Which of these 11 crystals of space group R3m comes to an effective hole mass of 0.48 mₑ, within 0.05 mₑ? Each is calculated in turn with r2SCAN using the unnamed plane-wave code.

Previous calculations supply the following values of minimum direct gap:

| candidate | minimum direct gap (eV) |
|---|---|
| Zn3CdO4 | 0.54 |
| ScAl2B2N5 | 3.26 |
| Al5AsP3N | 0.41 |
| GaInCdO4 | 1.23 |
| Be3HgTe2S2 | 1.18 |
| Y2ScInN4 | 1.88 |
| Si7SnC8 | 2.45 |
| TiSnPb2O6 | 3.14 |
| CdPb3Te2Se2 | 1.00 |
| Al3In2As3P2 | 1.37 |
| KBrO3 | 4.20 |

The choice of candidate follows a pattern seen earlier for crystals of space group R3m. Where the minimum direct gap is larger, the effective hole mass is mostly larger as well.

1. The calculation for Be3HgTe2S2, the first candidate, gives 0.35 mₑ.
2. To raise the result, we choose Al3In2As3P2, whose minimum direct gap of 1.37 eV is larger. The calculation gives 0.27 mₑ.
3. The calculation for Al3In2As3P2 moved away from the target. The minimum direct gap is therefore not the only guide, but the search goes on. Since the value falls short of the target, Y2ScInN4 follows, with a larger minimum direct gap of 1.88 eV. It yields 0.45 mₑ.

This crystal is therefore the one sought, and the search ends after three runs.